The aim is to find which of 12 films that contain gallium has an electron affinity of 3.80 eV, within 0.04 eV. The electron affinity is calculated for one candidate at a time with PBEsol in the unnamed plane-wave code.

The table lists the band gap of each candidate, taken from earlier calculations.

```
candidate           crystal structure                     film  band gap (eV)
Al2GaIn3N6(010)                    Cm                   14.9 Å           0.74
Al2Ga3InSb6(10-10)               P31m                   13.1 Å           0.72
AlGaIn3As5(010)                    Cm                    8.4 Å           1.00
Ga2InP3(10-10)                 P6_3mc                    3.4 Å           1.86
Al2Ga2GeO8(001)                  C2/m                   22.9 Å           1.50
Zn2GaNO2(100)                  Cmc2_1                    9.6 Å           1.47
AlGa3P2N2(010)                     Cm                    8.8 Å           1.28
AlGa2N3(110)                        –  10 Å, Al at the surface           1.77
AlGaAsN(11-20)                   P3m1                    7.0 Å           0.92
Al2Ga3SbP4(11-20)                 R3m                    3.9 Å           1.75
GaIn4P5(11-20)                    R3m                    6.1 Å           0.53
GaSb(11-20)                  wurtzite                    4.3 Å           1.25
```

The candidates are films that contain gallium. For such films that contain gallium, earlier results link a larger band gap with a smaller electron affinity in most cases. The choice relies on this link.

The search starts with GaSb(11-20), which gives 3.85 eV.

To bring the value down, AlGa3P2N2(010) is calculated next, with a larger band gap of 1.28 eV. It yields 4.10 eV.

Contrary to the expected trend, AlGa3P2N2(010) moved the value away from the target. The band gap is therefore not the only factor, and the search goes on. Since the value is above the target, a crystal with a larger band gap is chosen next. This is Al2Ga2GeO8(001) (1.50 eV), which gives 5.25 eV.

For Al2Ga2GeO8(001), the result departs from the rule of thumb and moves away from the target. Factors besides band gap play a role here. The search proceeds. Since the value is above the target, a crystal with a larger band gap is chosen next. This is Ga2InP3(10-10) (1.86 eV), which gives 3.47 eV.

On a linear estimate, the target corresponds to a band gap of about 1.79 eV. Among the candidates not yet tried, AlGa2N3(110) is closest with 1.77 eV. Its result is 3.82 eV.

The result matches the target of 3.80 eV within the tolerance, so this crystal is the one sought.